Searching among crystals that contain gallium for a given effective hole mass

This section seeks, among 13 crystals that contain gallium, a crystal whose effective hole mass equals 0.560 mₑ to within 0.100 mₑ, with each candidate calculated in turn using LDA as implemented in VASP.

Earlier calculations have already provided the band gap for every candidate, and these values are collected below.

```
candidate           band gap (eV)
Al3Ga2As5 (R3m)              1.08
ScGa2InO6 (P-6m2)            1.92
AlGaSbP (Pm)                 0.30
AlGaAg2Te4 (I-4)             0.66
ScGaInN3 (P2_1)              2.21
Al7GaAs8 (Pm)                1.30
Ga4AsP3 (R3m)                1.20
Sc6GaInN8 (Immm)             0.46
Al3GaS6 (R3)                 1.81
Al5GaN6 (R3)                 3.93
AlGa6InAs8 (I-42m)           0.53
Al2Ga2PN3 (I-42m)            0.68
AlGa2N3 (I-4m2)              2.64
```

For crystals that contain gallium, earlier results indicate that a larger band gap mostly comes with a larger effective hole mass. This relation is used to direct the search.

The search opens with AlGa6InAs8, for which the effective hole mass comes to 0.086 mₑ. Since this is too low, a crystal with a larger band gap is taken next: Al3Ga2As5, with a band gap of 1.08 eV, which gives 0.164 mₑ. Drawing a straight line through the two most recent results places the target near a band gap of 3.87 eV, so Al5GaN6, the closest of those left at 3.93 eV, is calculated next and yields 0.671 mₑ. With the value too high, the next choice is AlGa2N3, which has a smaller band gap of 2.64 eV and gives 0.491 mₑ. This is accordingly the crystal that the search set out to find.